Sought: the biaxial strain in the (001) plane at which the density of states near the Fermi level of AlFe2Mo (I4/mmm) reaches 0.801 states/eV per atom, within 0.005 states/eV per atom. This is answered by calculations with LDA in FLEUR MaX-R8.1. Structures were relaxed beforehand with PBEsol, not with the method used here. Calculations are possible at 0, +0.75, +1.5 and +2.25 % and at no other setting.

At 0 %, the first result is 0.892 states/eV per atom. An extreme setting was used first and produced a result above the target. Only one side of the range is left to search. +0.75 % gave 0.847 states/eV per atom. A linear estimate from the last two runs puts the target near +1.52 %. The closest setting available is +1.5 %, which gives 0.817 states/eV per atom. A straight line through the two latest results meets the target at about +1.90 %. The setting +2.25 % is taken as nearest and gives 0.800 states/eV per atom. With this, the target of 0.801 states/eV per atom is matched within the tolerance. The search ends here.

The table below lists the runs described above, in the sequence in which they were performed.

| strain (%) | DOS within 0.4 eV of the Fermi level (states/eV per atom) |
|---|---|
| 0 | 0.892 |
| 0.75 | 0.847 |
| 1.5 | 0.817 |
| 2.25 | 0.800 |